For Tl (hcp), we are looking for the isotropic strain that gives a volume per atom of 26.17 Å³ within 0.20 Å³. Each run is a PBEsol calculation in the unnamed plane-wave code. We can carry out the calculations at -3, -2.5, -2, -1.5, -1, -0.5, 0, +1, +1.5 and +2.5 %, and at no other settings.

The first run, at 0 %, gives 28.63 Å³. Our current value is too high, and a stretched lattice has more volume per atom. That tells us which side to search, so the next setting was -2 %, giving 26.94 Å³. A linear estimate from the last two runs points to about -2.91 %. The nearest available setting is -3 %, and it gives 26.13 Å³. This meets the target of 26.17 Å³ within the tolerance, and the search is finished.

Below is the complete list of runs, kept in the order they were made.

```
strain (%)  volume per atom (Å³)
0                          28.63
-2                         26.94
-3                         26.13
```